Screening electron affinities of films with (010) faces that contain tellurium

This entry looks for an electron affinity of 3.5 eV, to within 0.1 eV, among 12 films with (010) faces that contain tellurium, calculating one candidate at a time with PBE in Quantum ESPRESSO 7.5.

Band gaps for each candidate, from earlier calculations:

| candidate | crystal structure | film | band gap (eV) |
|---|---|---|---|
| Zn4TeSeS2(010) | Cm | 8.1 Å | 2.031 |
| Ag2Te(010) | P2_1/c | 6.8 Å | 0.792 |
| Ge2BiSbTe5(010) | Cm | 12.3 Å | 0.696 |
| Ti2SiTe6(010) | C2/m | 7.3 Å | 0.445 |
| TlAgTe(010) | Pnma | 9.9 Å | 1.242 |
| Na2Au2TeSe(010) | Amm2 | 9.3 Å | 1.984 |
| Zn5Te2SeS2(010) | Imm2 | 6.2 Å | 1.357 |
| Sb2Te2Se(010) | Cm | 4.2 Å | 1.461 |
| Cd3TeSeS(010) | Imm2 | 8.9 Å | 1.141 |
| Pb5TeS4(010) | C2/m | 4.3 Å | 1.599 |
| ZnCd3Te2Se2(010) | Cm | 6.6 Å | 1.488 |
| CdSn2Te2Se(010) | P2_1/m | 6.6 Å | 0.481 |

Among films with (010) faces that contain tellurium, a larger band gap has mostly gone with a smaller electron affinity in earlier results, so the choice is made with that in mind.

The search starts with Na2Au2TeSe(010), whose electron affinity comes out at 3.2 eV. The result lies below the target, so the search moves to a smaller band gap. Pb5TeS4(010), at 1.599 eV, gives 3.2 eV. Too low. Next is TlAgTe(010), which has a smaller band gap (1.242 eV), giving 3.5 eV. This is the crystal we were looking for, so the search stops here.